Calculations with LDA in VASP 6.6.1 are used to search 10 crystals that contain bismuth for one with a formation energy of -3.093 eV/atom, within 0.100 eV/atom. Only one candidate is calculated at a time. The following values of the volume per atom are available from earlier calculations.

```
candidate,volume per atom (Å³)
SrNbBiS6 (P312),23.39
InBi (Pmmn),28.20
Ca2ScBiO6 (P4/mmm),13.43
Ge2BiSbTe5 (Cm),30.08
V6BiN2 (P312),13.11
GaInBi2O6 (P-3m1),14.34
Bi4Se3S3 (P2/m),26.06
LiHf2BiO6 (R3),12.44
BiSbTe3 (P2/m),31.94
YBiTeO2 (I4mm),18.71
```

For crystals that contain bismuth, earlier results indicate that the formation energy is mostly higher where the volume per atom is larger. This trend is used in choosing the next candidate. The first candidate is Bi4Se3S3, and its formation energy is found to be -0.402 eV/atom. The value lies above the target. A candidate with a smaller volume per atom is therefore needed, and LiHf2BiO6, with 12.44 Å³, is calculated, giving -3.058 eV/atom. The crystal sought has thus been found, after two runs.